The question is at which biaxial strain in the (0001) plane the in-plane stress of LaLuAl2O6 (R32) equals -12.94 GPa, to within 1.00 GPa. It is answered by PET-MAD-S 1.6 calculations carried out in UPET 0.3.1. Runs are available only at the following settings: -2.4, -1.2, +1.2 and +2.4 %.

Run 1, at +1.2 %: 5.44 GPa. The current result is too high. It is known that more stretching needs more tensile stress. Accordingly, -1.2 % is chosen next. Result: -5.89 GPa.

Assuming a linear dependence between the last two runs gives -2.7 %. The closest setting available, -2.4 %, yields -12.29 GPa. This is within the tolerance, and the search ends.